Targeting a prescribed volume per atom of BaCuSnO4 (I4mm) via the pressure

At which pressure does BaCuSnO4 (I4mm) attain a volume per atom of 13.20 Å³ (tolerance 0.04 Å³)? This is addressed with PET-OMAD-S calculations performed in UPET. Calculations are available only at the following settings: 0, 2.5, 5 and 10 GPa.

Starting at 0 GPa, the calculation returns 13.47 Å³. The result so far is too high. Given that pressure lowers the volume per atom, 5 GPa is chosen next and yields 12.98 Å³.

Taking the last two results as linear gives about 2.8 GPa for the target. The nearest available setting is 2.5 GPa, with 13.21 Å³. The target of 13.20 Å³ is thus reached within tolerance after three runs.